Looking through crystals of space group Cmm2 for the target shear modulus

Which of 14 crystals of space group Cmm2 reaches a shear modulus of 90 GPa, within 4 GPa? We compute candidates one by one using PET-OMat-S in UPET 0.3.1.

For each candidate, the volume per atom is already known from earlier calculations. The table collects these values.

```
candidate      volume per atom (Å³)
ZrFe3Mo3Sn6                   18.40
Hf2NbFeO8                     12.17
Si5Sn3                        25.66
TaNbAlMo3                     16.46
HfSiGe2O8                     10.06
Mg3Zn2BeCd2S8                 21.78
Rb4MoSe2S2                    36.43
Si5GeSn2                      24.24
ZrFe3Mo3Ge6                   15.51
Ti2NbVO8                      11.23
Nb3W4Mo                       16.86
SiGe2SnO8                      9.99
ZrFe3Mo3Si6                   14.35
TaNb2VO8                      12.11
```

The choice follows a trend from earlier results: in crystals of space group Cmm2, the volume per atom and shear modulus mostly move in opposite directions, so a larger volume per atom points to a lower shear modulus. We start with Si5GeSn2 and get 41 GPa. That is too low, so we move to a crystal with a smaller volume per atom: ZrFe3Mo3Si6, at 14.35 Å³. It gives 94 GPa. This crystal is the one the search looks for, so it stops here.